### Finding the share of Ba replaced by Ca that gives BaZrO3 (I4/mcm) a chosen volume per atom

For BaZrO3 (I4/mcm), which share of Ba replaced by Ca gives a volume per atom of 14.6 Å³, within 0.1 Å³? We answer this with calculations in LAMMPS 22 Jul 2025, using rigid-ion Morse. Only the settings 25, 50, 75 and 100 % are available for calculation.

The first run, at 50 %, gives 14.0 Å³.
That is too low, and one run does not show which way to go, so a second run is made at 75 %. It gives 13.7 Å³.
The last step went the wrong way, so the next run is at 25 %, on the other side. It gives 14.6 Å³.
The value lies inside the tolerance, so the search finishes with three runs.

Below, the runs just described are listed in the order in which they took place.

| share replaced (%) | volume per atom (Å³) |
|---|---|
| 50 | 14.0 |
| 75 | 13.7 |
| 25 | 14.6 |